**Mean nearest-neighbour distance across a set of crystals of three elements**

Which of 14 crystals of three elements has a mean nearest-neighbour distance of 1.843 Å, within 0.040 Å? The mean nearest-neighbour distance is calculated with PBEsol in VASP, one candidate at a time. The mean atomic mass of each candidate is already known and is listed below.

| candidate | structure | mean atomic mass (u) |
|---|---|---|
| In6Sb5P | Pm | 110.72 |
| TaNbN | P1 | 95.95 |
| Cu2AuI3 | P3m1 | 117.46 |
| Mg7Se6S | Imm2 | 48.29 |
| Zr3N2O3 | Cmcm | 43.71 |
| MgHgSe2 | P-6m2 | 95.71 |
| LaScO3 | P3m1 | 46.37 |
| TiRu5W4 | P4/mmm | 128.86 |
| YRu2Ge2 | I4/mmm | 87.26 |
| ErTlTe2 | R-3m | 156.71 |
| In3As2P | C222_1 | 87.55 |
| Ta2PbO6 | Pnma | 73.90 |
| Si4Sn3C9 | P3m1 | 36.04 |
| Pb8Te7Se | Fmm2 | 164.36 |

The choice is guided by earlier results for crystals of three elements, in which a higher mean atomic mass mostly coincides with a larger mean nearest-neighbour distance. The first candidate is In6Sb5P, with a mean nearest-neighbour distance of 2.728 Å. The result exceeds the target. The next candidate therefore has a lower mean atomic mass: Si4Sn3C9 (36.04 u), which gives 1.851 Å. With a result inside the tolerance, this is the crystal sought, found after two runs.